Finding the pressure at which KLaTiO4 (P4/nmm) reaches a chosen static permittivity

The aim here is to find the pressure at which the static permittivity of KLaTiO4 (P4/nmm) reaches 24.1, within 0.6. This is done with calculations using PBEsol in VASP. Calculations can only be carried out at the following settings: 0, 2.5, 5 and 7.5 GPa.

At 0 GPa, the first calculation gives 25.3.

Since the first result was too high and it came from the setting at the very end of the range, the search had to move in the only direction left. This led to 5 GPa, which gave 20.5.

The target lies between the results at 0 GPa and 5 GPa, so the next run is at 2.5 GPa, between the two. It gives 22.5.

In the end, no setting meets the tolerance. The target of 24.1 is bracketed by the neighbouring settings 0 GPa and 2.5 GPa, of which 0 GPa is closer, giving 25.3. If the result changes linearly between them, the target would be reached at about 1.1 GPa.